I have 11 films with (100) faces to choose from, and I want one with an electron affinity of 0.915 eV within 0.100 eV. I compute the electron affinity for one candidate at a time, with PBE0@PBE in GPAW. The starting point was a set of structures relaxed earlier with r2SCAN.

Here are the known values of the band gap for the candidates, taken from earlier calculations.

| candidate | crystal structure | film | band gap (eV) |
|---|---|---|---|
| Li2CN2(100) | I4/mmm | 7.3 Å | 5.2 |
| AlGaInN3(100) | P2_1 | 9.8 Å | 3.2 |
| Mg5Te3Se2(100) | C2/m | 13.7 Å | 2.6 |
| Si2Sn(100) | I-4m2 | 8.2 Å, H-capped | 2.1 |
| SnSiO4(100) | P-42_1m | 9.1 Å | 4.6 |
| BaZrO3(100) | I4/mcm | 11.9 Å | 6.1 |
| CaSO4(100) | Cmcm | 10.5 Å | 8.2 |
| Al2BAsP2(100) | Imm2 | 9.2 Å | 2.3 |
| HfO2(100) | rutile | 12.0 Å | 6.7 |
| HfNbNO3(100) | P2_1 | 9.9 Å | 4.8 |
| Cd2Sn3O8(100) | C2/m | 10.6 Å | 4.0 |

I used a trend from earlier results for films with (100) faces. Those with a larger band gap mostly have a smaller electron affinity.

Starting with SnSiO4(100), I get 4.497 eV for the electron affinity. Since the result is too high, I moved to CaSO4(100), whose band gap is larger at 8.2 eV. The result is 0.887 eV. This is the crystal I was looking for, so the search ends after two runs.